**Finding the pressure at which AlGaSe3 (C2/m) reaches a target lattice parameter a**

To find the pressure that brings the lattice parameter a of AlGaSe3 (C2/m) to 16.297 Å (tolerance 0.010 Å), we ran a series of PET-MAD-S 1.6 calculations in UPET. Within this study, runs can be made at 0, 0.5, 1 and 2 GPa and at no other setting.

Our initial setting of 0 GPa gives 16.321 Å. At this stage the result was too high. It is known that pressure usually shortens the lattice parameters, so 0.5 GPa was chosen next, giving 16.267 Å. No setting reached the target of 16.297 Å. The neighbouring settings 0 GPa and 0.5 GPa bracket it, but neither result lies within the tolerance. The closest is 0 GPa, with 16.321 Å, and linear interpolation between the two results places the target at about 0.22 GPa.